### The biaxial strain in the (0001) plane needed for a target density in TaVSiC (R3m)

This search looks for the biaxial strain in the (0001) plane at which the density of TaVSiC (R3m) hits 8.622 g/cm³ to within 0.008 g/cm³, using PBE as implemented in GPAW 26.7.0. Calculations can be done at 0, +0.75, +1.5 and +2.25 %, and at no other setting.

Our first setting is 0 %. It gives 8.683 g/cm³. The current result is too high. It helps to recall that stretching a crystal usually lowers its density. Following that, we moved to +1.5 %, with a result of 8.573 g/cm³. The linear estimate from the two latest results is about +0.83 %. At +0.75 %, the nearest available setting, the result is 8.627 g/cm³. That is within the tolerance, so the search ends here.